Task: find the biaxial strain in the (001) plane at which the band gap of GeS2 (I-42d) reaches 3.827 eV within 0.004 eV, using HSE06 calculations in the unnamed plane-wave code. The search is restricted to the settings -1.5, 0, +1.5 and +3 %.

The first run, at 0 %, gives 3.785 eV. This is too low. To find the direction, a second run at +1.5 % gives 3.808 eV. Drawing a straight line through the last two results gives roughly +2.7 %. The closest setting, +3 %, yields 3.828 eV. The answer is +3 %, where the value is 3.828 eV, found in three runs.